## A screen of crystals that contain nitrogen for a target formation energy

The question is which of 11 crystals that contain nitrogen has a formation energy of -1.1013 eV/atom, within 0.0700 eV/atom. The formation energy is calculated for one candidate at a time with WC in SIESTA 5.4.2.

Each candidate has a volume per atom from earlier calculations. These values are collected in the table.

```
candidate           volume per atom (Å³)
GaBPN (Pmn2_1)                    11.794
Ge3N4 (P6_3/m)                    12.656
HfCdN2 (I4_1/amd)                 12.589
Hf3TiNb2N6 (P-3m1)                10.861
AlIn5N6 (P31m)                    14.781
Zr2N2O (I4/mmm)                   17.687
TiMoN (Imma)                      11.886
InN (wurtzite)                    15.874
VPb3N3 (Cmcm)                     18.334
Sc4In3N7 (R3m)                    11.908
HfTiCN (Pm)                       10.921
```

Among crystals that contain nitrogen, a larger volume per atom mostly goes with a higher formation energy. This rule comes from earlier results. It is used to pick the next candidate.

The calculation for HfTiCN comes first. Its formation energy is -1.5766 eV/atom. A result that is too low calls for a larger volume per atom. The candidate HfCdN2 has 12.589 Å³. It yields -1.0571 eV/atom. With this result the search is complete after two runs. This crystal is the answer.